Which of these 12 crystals with the half-Heusler structure has a maximum zone-centre phonon frequency without LO shift of 155 cm⁻¹, within 7 cm⁻¹? We calculate the maximum zone-centre phonon frequency without LO shift with r2SCAN in VASP 6.6.1, one candidate at a time.

Before starting, it helps to look at what is already known. The volume per atom of each candidate has been calculated before and is given below.

```
candidate  volume per atom (Å³)
TiNiSi                    14.19
PtMoSi                    17.06
VFeBi                     17.06
MgAlAu                    19.68
VNiSi                     13.47
MgAuSb                    22.60
HfAlPd                    19.59
MnAuSb                    22.08
NbCoSi                    14.60
MgAgSb                    22.96
KNaSe                     32.43
YNiBi                     22.43
```

We can use what is known about crystals with the half-Heusler structure. In earlier results, those with a larger volume per atom mostly had a lower maximum zone-centre phonon frequency without LO shift, and we choose the next candidate accordingly.

The search starts at PtMoSi, and the maximum zone-centre phonon frequency without LO shift we obtain is 253 cm⁻¹. To bring the result down, we pick a crystal with a larger volume per atom, namely MgAgSb at 22.96 Å³. The calculation gives 171 cm⁻¹. Since we are above the target, we move to a larger volume per atom. The candidate is KNaSe (32.43 Å³), and it gives 159 cm⁻¹. This crystal is the one we were looking for, since its result lies within the tolerance of the target.